To determine the share of Te replaced by S that gives AlSiTe (R-3m) a lattice parameter b of 3.7047 Å (within 0.0100 Å), I performed calculations with r2SCAN+rVV10 in the unnamed plane-wave code. Calculations are available only at the following settings: 0, 25, 50, 75 and 100 %.

At 25 %, the starting point, the result is 3.9266 Å. The value is above the target, and a single run does not show which way to go. A second calculation at 50 % gives 3.8597 Å. Since the last change brought the value closer but not close enough, I went further, to 100 %, where the result is 3.7011 Å. This meets the target of 3.7047 Å within the tolerance, which concludes the search.